At what share of In replaced by Sc does the density of states near the Fermi level of AlInTe2S (single layer) come to 0.280 states/eV per atom, within 0.005 states/eV per atom? To answer this, we ran calculations with PBE in CP2K at a sequence of settings. Our runs are restricted to 0, 33.3, 66.7 and 100 %, which means any answer must come from among these points.

The first run, at 66.7 %, gave 0.208 states/eV per atom.

As the value fell short of the target and one point could not show the way, we added a run at 33.3 %, which returned 0.279 states/eV per atom. The result matches the target of 0.280 states/eV per atom within the tolerance, and with two runs made the search was finished.